This part of the data set asks at which thickness of a film with (10-10) faces the minimum direct gap of AlP (wurtzite) reaches 2.528 eV, within 0.010 eV. The answer comes from calculations with r2SCAN in GPAW. The crystal structures had been relaxed with PBEsol before these calculations were made. The settings covered by the runs are 6.7, 10, 13.4 and 16.7 Å. No other settings can be checked with this data.

The search starts at 13.4 Å, where the result is 2.290 eV. The result lies below the target. To learn which way to go, a second run is made at 10 Å, giving 2.312 eV. The result came closer to the target but did not reach it, so the search continues to 6.7 Å. There the result is 2.529 eV. This is within the tolerance, and the search ends after three runs.